At which biaxial strain in the (001) plane does the volume per atom of WSi2 (I4/mmm) reach 12.89 Å³ within 0.02 Å³? Determined by calculations with PBEsol in the unnamed code. Calculations can be run at -2.25, -1.5, -0.75 and 0 % and at no other settings.

At 0 % the value is 13.36 Å³. It is known that stretching a crystal usually gives it more volume. With the value too high, this favours −1.5 %, which gives 13.04 Å³. The last two runs, joined by a straight line, put the target near −2.20 %. At −2.25 %, the closest setting available: 12.88 Å³. That matches 12.89 Å³ within tolerance, and the search stops here, after three runs.